We want the volume per atom at which Pt (diamond) has a pressure of 0 GPa, give or take 1 GPa. The runs below use revPBE in the unnamed code. The settings available are 24.58, 25.563, 26.546 and 27.529 Å³. No other values can be run.

A first calculation at 26.546 Å³ comes out at -6 GPa.

At this point the result is too low. The physics helps here: a smaller volume means a higher pressure. So 24.58 Å³ is the sensible next step, and it returns 0 GPa.

That is within the tolerance, so the search stops here.